**Searching films that contain germanium for a target ionisation energy**

Using HSE06@PBE in GPAW, candidates from 12 films that contain germanium are calculated one after the other until one has an ionisation energy within 0.200 eV of 5.189 eV. Relaxation of the structures was done separately, with PBEsol, ahead of these runs.

The table below collects the band gap of each candidate, known from previous calculations.

```
candidate       crystal structure                               film  band gap (eV)
Na3AlGeSe(010)               Ima2                             13.8 Å           0.96
Si4GeSn(010)                 Imm2                    6.0 Å, H-capped           1.76
ZrGeTe4(110)               Cmc2_1                              3.8 Å           1.82
GeC(10-10)               wurtzite                   11.2 Å, H-capped           3.51
RbGeCl3(100)               P2_1/m                             21.9 Å           4.63
Si3GeCl(010)                    –  13 Å, H-capped, Cl at the surface           1.09
Zn2GeO4(110)                I-42d                              7.6 Å           3.97
Ge2N2O(110)                Cmc2_1                              9.8 Å           3.34
Ge2PNO(010)                    Cc                              9.3 Å           2.13
Si5Ge(11-20)                 P3m1                    7.8 Å, H-capped           1.85
GeSnO4(110)                I4_1md                              9.2 Å           3.38
GeSiC2(11-20)                 R3m                    4.7 Å, H-capped           3.78
```

Earlier results for films that contain germanium show that those with a larger band gap mostly have a higher ionisation energy. This guides the choice among the candidates. RbGeCl3(100) is calculated first and gives 6.428 eV. With the value too high, Zn2GeO4(110) comes next for its smaller band gap of 3.97 eV, and it gives 8.909 eV. This goes the wrong way, with Zn2GeO4(110) further from the target than the previous candidate. More than band gap matters here, and the search carries on. With the value too high, Si4GeSn(010) comes next for its smaller band gap of 1.76 eV, and it gives 4.930 eV. The two most recent results, joined by a straight line, point to a band gap of roughly 1.90 eV. Si5Ge(11-20), with 1.85 eV, is the nearest remaining candidate, and its calculation gave 5.090 eV. Close enough to 5.189 eV. This crystal is the one, found after four runs.